Finding the right mean nearest-neighbour distance among crystals that contain germanium

We look for a crystal with a mean nearest-neighbour distance of 2.124 Å, within 0.030 Å, among 10 crystals that contain germanium, calculating one candidate after another with SevenNet-0+D3(BJ) in SevenNet 0.13.0.

The mean atomic mass of each candidate is already known, and is listed below.

<table>
<tr><th>candidate</th><th>structure</th><th>mean atomic mass (u)</th></tr>
<tr><td>Ru4SiGe3</td><td>R3</td><td>81</td></tr>
<tr><td>Sr2CaGa3Ge3H3</td><td>R3</td><td>54</td></tr>
<tr><td>Si3GeO8</td><td>C2</td><td>24</td></tr>
<tr><td>YScSiGeO7</td><td>P1</td><td>32</td></tr>
<tr><td>ZnCu2GeSe4</td><td>I-42m</td><td>73</td></tr>
<tr><td>GeO2</td><td>P6_222</td><td>35</td></tr>
<tr><td>Zn4Si3GeN8</td><td>P1</td><td>33</td></tr>
<tr><td>SiGeO4</td><td>F-43m</td><td>27</td></tr>
<tr><td>GeSnO4</td><td>I4_1/a</td><td>43</td></tr>
<tr><td>SiGeO4</td><td>Pmn2_1</td><td>27</td></tr>
</table>

Among crystals that contain germanium, a higher mean atomic mass has usually gone hand in hand with a larger mean nearest-neighbour distance. That pattern steers the search.

1. Beginning with ZnCu2GeSe4, we obtain a mean nearest-neighbour distance of 2.396 Å.
2. Too high, so we turn to a lower mean atomic mass, choosing Sr2CaGa3Ge3H3 (54 u), which gives 2.116 Å.

This is the crystal being sought, so the search ends here.